### Screening crystals of space group P3m1 that contain ruthenium by Fermi velocity

The aim is to find which of 8 crystals of space group P3m1 that contain ruthenium has a Fermi velocity of 2.931 ×10⁵ m/s to within 0.080 ×10⁵ m/s. Candidates are taken one at a time and calculated with PBE in Quantum ESPRESSO 7.5. From earlier calculations, the volume per atom of each candidate is already known. The values are listed below.

```
candidate  volume per atom (Å³)
TaRuN2                    12.62
NbRuCN                    10.78
NbRuN2                    12.59
CoNiRu2                   12.60
CoNiRu                    12.07
Co2AgRu                   13.45
AgRhRu2                   14.81
Cu2AgRu                   14.02
```

Earlier results suggest a useful rule for crystals of space group P3m1 that contain ruthenium: those with a larger volume per atom mostly have a higher Fermi velocity. The search followed this rule.

The search begins with NbRuN2. Its Fermi velocity is 5.042 ×10⁵ m/s. Too high, so we move to a smaller volume per atom. The candidate NbRuCN has 10.78 Å³ and gives 2.998 ×10⁵ m/s. This is within the tolerance of the target value, so this crystal is the one we wanted and no further candidates need to be checked.